I sought the biaxial strain in the (001) plane at which the band gap of Li2SiO3 (Cmc2_1) comes to 5.436 eV with a tolerance of 0.010 eV, running PBEsol calculations in Quantum ESPRESSO 7.5 at several settings. The available data are limited to the settings -3.6, -2.4, -1.2 and 0 %.

A first calculation at 0 % yields 5.182 eV. I began at one end of the range of settings, and the result there was too low. All remaining candidates lie on the opposite side, so the second run uses -2.4 %. It gives 5.351 eV. A linear estimate from the last two results places the target near -3.6 %. I therefore ran at -3.6 %, the closest setting available, which gives 5.430 eV. That is close enough to 5.436 eV, and the search is complete.